The question addressed by these PBEsol calculations in the unnamed code is at which strain along [0001] under uniaxial stress the volume per atom of Ga3Cu2 (P-3m1) equals 14.960 Å³, within a tolerance of 0.007 Å³. Runs can be performed at 0, +0.75, +1.5 and +2.25 %, and at no settings in between.

We start at 0 %, where the calculation yields 14.850 Å³. At this point the result is too low. It is known that stretching a crystal usually gives it more volume. This points the search toward +1.5 %, where the value is 14.941 Å³. The result moved toward the target without reaching it, and we continue to +2.25 %, which yields 14.974 Å³. Both neighbouring settings, +1.5 % and +2.25 %, miss the tolerance, although the target of 14.960 Å³ lies between their results. The search therefore reports +2.25 % as the closest, with 14.974 Å³. Interpolating linearly between the two results gives an estimate of about +1.93 %.